The strain normal to the plane of WS3 (ReO3 type) is to be brought to 3.188 %, within 0.300 %, by choice of the biaxial strain in the (111) plane. Runs at several settings are calculated with GFN1-xTB in tblite 0.8.0. Only the settings -2.4, -1.2, +1.2 and +2.4 % can be used for the runs.

A starting run at -1.2 % yields 1.496 %. Because a crystal that is stretched in a plane usually gets thinner across it, a value that is too low indicates on which side the next setting should lie. The setting -2.4 % was taken and yielded 3.044 %. Since the tolerance is satisfied, the search stops at this point, after two runs.